This entry looks for the biaxial strain in the (0001) plane at which SiGeO4 (P321) has a band gap of 3.546 eV, within 0.005 eV. The runs use PBE in GPAW 26.7.0. The settings that can be computed are -2.4, -1.6, -0.8 and 0 %.

Starting at -2.4 % gives a value of 3.573 eV. The search began at the end of the range. That first value was too high. So the remaining settings all lie on one side. Next comes -1.6 %, which gives 3.543 eV. The target is met at -1.6 %, where the value is 3.543 eV.